For GaN (wurtzite), the task is to tune the share of N replaced by As until the mean nearest-neighbour distance is 2.2446 Å to within 0.0300 Å. The calculations were done with PET-OMAD-S in UPET. The calculations can only be done at 0, 33.3, 50, 83.3 and 100 %. Any answer has to come from that set.

The first run, at 0 %, gives 1.9461 Å. That first value was too low, and because it came from the setting at the edge of the range, there's just one direction left to try. 33.3 % came next and gave 2.0467 Å. The linear estimate from the last two runs is about 99 %. I used the nearest available setting, 100 %, and got 2.4503 Å. A straight-line fit to the last two runs points to about 66 %. The nearest setting is 50 %, with a result of 2.0858 Å. From the last two runs, a linear estimate gives about 72 %. The next run is at 83.3 %, the closest setting available, and it gives 2.2409 Å. Good enough, as it's inside the tolerance, and the search ends there.